## Finding the wanted band gap among crystals that contain oxygen

We search 13 crystals that contain oxygen for a band gap of 1.1 eV, with a tolerance of 0.1 eV. Candidates are calculated one by one using PBE in CP2K.

Previous calculations provide the mean nearest-neighbour distance of each candidate. The table lists them.

```
candidate	mean nearest-neighbour distance (Å)
SiGe2SnO8 (Cmmm)	1.8826
Zr7As4O8 (P-1)	2.2240
ZrHf2TiO8 (I-4)	1.9770
Cu7AgO4 (P2/m)	1.8927
MgCO3 (R-3c)	1.4708
AlInCu2W4O16 (C2)	1.8860
InSbS2O2 (Cmmm)	2.2492
Na5Li3HfO6 (R3)	2.0959
NbAl3O7 (Cmmm)	1.8945
CaMoO4 (I4_1/a)	1.9114
CdCo2O4 (spinel)	1.9785
LuGaO3 (R32)	2.0808
Ba2CaSn3O9 (Amm2)	2.2231
```

Earlier results for crystals that contain oxygen suggest a rule. Those with a larger mean nearest-neighbour distance mostly show a smaller band gap, and this steers the choice.

We start with AlInCu2W4O16 and obtain a band gap of 0.9 eV. The result falls short of the target. We pick a crystal with a smaller mean nearest-neighbour distance, SiGe2SnO8 at 1.8826 Å, and obtain 1.1 eV. This is the crystal the search was looking for.